Using SevenNet-l3i5 in SevenNet, we search 12 point defects in crystals that contain carbon for one with a defect formation energy of 2.0 eV, allowing a deviation of 0.2 eV. Candidates are calculated one at a time.

From earlier calculations, the candidates have the following values of outward shift of the neighbours.

```
candidate  crystal structure                                                      defect  mean outward shift of neighbours (Å)
Hf5TaCN5                P3m1                   N vacancy (site 1 of 5), cell of 35 atoms                                −0.050
ZrSiC2                   R3m                                Si vacancy, cell of 63 atoms                                 0.508
GaMo2C              P6_3/mmc                         Ga-on-Mo antisite, cell of 32 atoms                                 0.035
TiTaAlC                P-3m1                                Ta vacancy, cell of 31 atoms                                 0.056
Hf4C3N                 Pm-3m          Hf vacancy (next to 4 C and 2 N), cell of 31 atoms                                 0.100
Si5Ge3C2                  C2                  Si vacancy (site 2 of 3), cell of 29 atoms                                −0.232
In4CN3                 Pm-3m                           N-on-C antisite, cell of 32 atoms                                 0.001
GeSiC2                   R3m  Ge-on-C antisite (next to 1 Ge and 3 Si), cell of 28 atoms                                 0.326
ThFe2SiC                Cmcm                                Si vacancy, cell of 29 atoms                                 0.056
HfC                 P6_3/mmc                                Hf vacancy, cell of 31 atoms                                 0.143
SiC                 wurtzite                                Si vacancy, cell of 47 atoms                                 0.174
Ti2NbCN2                Amm2                  Ti vacancy (site 1 of 4), cell of 23 atoms                                 0.083
```

The choice of candidate is guided by earlier results for point defects in crystals that contain carbon, in which a larger outward shift of the neighbours mostly came with a higher defect formation energy.

A first calculation for the Si vacancy in Si5Ge3C2 gives 1.0 eV.

The value falls short of the target, so we go to a larger outward shift of the neighbours. For the N vacancy in Hf5TaCN5 (outward shift of the neighbours −0.050 Å), the result is 2.1 eV.

This crystal is the one we were looking for, so the search ends after two runs.